**Screening crystals of space group P-6m2 for maximum atomic spin moment**

To find which of 12 crystals of space group P-6m2 has a maximum atomic spin moment of 1.38 μB within 0.09 μB, candidates are calculated singly with PBEsol in VASP. Geometries were taken from a prior relaxation with PBE.

The following values of density of states near the Fermi level come from earlier calculations on the candidates.

```
candidate,DOS within 0.2 eV of the Fermi level (states/eV per atom)
Co3Cu5,1.24
La2Mn2N3Cl3,0.22
FeBC,0.34
Cr3Fe3Sn2,0.73
Fe3W3Sn2,0.52
V3Fe3Sn2,0.83
Mn2BiSb,0.55
TiMoN2,0.60
CoBC,1.05
V2SeS,0.85
ScCo4Si,1.20
Mn2CdSb,0.89
```

Among crystals of space group P-6m2, a higher density of states near the Fermi level has mostly gone with a smaller maximum atomic spin moment in earlier results. The search uses this to pick the next candidate. First, Mn2BiSb is calculated: 3.39 μB. Since the value is above the target, ScCo4Si is chosen for its higher density of states near the Fermi level of 1.20 states/eV per atom. Its result is 1.35 μB. This crystal satisfies the target, and no further candidates are needed.